# Locating a crystal with a specified density among crystals that contain cadmium

Target: a density of 4.69 g/cm³, within 0.10 g/cm³, among 15 crystals that contain cadmium. Candidates are calculated sequentially with SevenNet-l3i5 in SevenNet 0.13.0.

Below, the candidates are listed together with their mean atomic mass, which is known beforehand.

\begin{tabular}{lrr}
\hline
candidate & structure & mean atomic mass (u) \\
\hline
CdCu2SiS4 & Pmn2\_1 & 49.5 \\
CdPbS2 & R-3m & 95.9 \\
Cd2SnO4 & Pbam & 58.2 \\
MgCd2O3 & Cm & 49.5 \\
Mg2CdFeO4 & P4/mmm & 35.1 \\
Cd3P2 & Pn-3m & 79.8 \\
MgTi2CdO6 & R3 & 32.8 \\
Cd2SeS & P4/nmm & 84.0 \\
Ba3CdFe2O6 & C2/m & 61.0 \\
Cd6TeS5 & P3m1 & 80.2 \\
HfTiCd2O6 & R3 & 54.7 \\
TiCdCu2Se4 & I-42m & 75.4 \\
ScCdGe & P6\_3mc & 76.7 \\
Li2CdGeO4 & C2/m & 32.9 \\
Cr2CdS4 & spinel & 49.2 \\
\hline
\end{tabular}

Earlier results for crystals that contain cadmium show that those with a higher mean atomic mass mostly have a higher density, and this guides the choice of the next candidate.

First, TiCdCu2Se4 is calculated, giving 5.17 g/cm³. As the value exceeds the target, a crystal with a lower mean atomic mass is chosen next. This is Ba3CdFe2O6, at 61.0 u, and the result is 6.00 g/cm³. Against the rule of thumb, Ba3CdFe2O6 takes the value further from the target. Clearly the mean atomic mass is not all that matters, and the search goes on. Since the value is too high, Mg2CdFeO4 is tried next because of its lower mean atomic mass of 35.1 u. Its result is 4.75 g/cm³. This is the crystal the search was looking for, so it ends here.